# Selecting among crystals that contain sulfur by minimum direct gap

Among 9 crystals that contain sulfur, one is sought whose minimum direct gap is 0.9 eV, within 0.1 eV. Each candidate is calculated in turn, using PBE in FLEUR MaX-R8.1.

The table below lists the mean atomic mass of each candidate. These values are already known.

```
candidate          mean atomic mass (u)
ZrSn3S8 (R-3m)                     58.7
PtSn3S8 (R-3m)                     67.3
Zr2SN2 (P6_3/mmc)                  48.5
Pb5Te4S (I4/mmm)                  157.8
Ge3PbSe3S (R3m)                    86.8
KInS2 (R-3m)                       54.5
Sn5Te2SeS2 (I4mm)                  99.2
ScAl2GaS6 (R3)                     36.1
ZnCdSeS (Pmm2)                     72.2
```

The choice is guided by earlier results. For crystals that contain sulfur, those with a higher mean atomic mass mostly show a smaller minimum direct gap.

The first calculation is for PtSn3S8. Its minimum direct gap is 1.1 eV. Since this is too high, Ge3PbSe3S is chosen next. Its mean atomic mass, 86.8 u, is higher. It gives 0.5 eV. A linear estimate from the last two results places the target near a mean atomic mass of 73.8 u. The closest remaining candidate is ZnCdSeS (72.2 u). It gives 0.9 eV. ZnCdSeS meets the target of 0.9 eV with 0.9 eV. The search took three runs.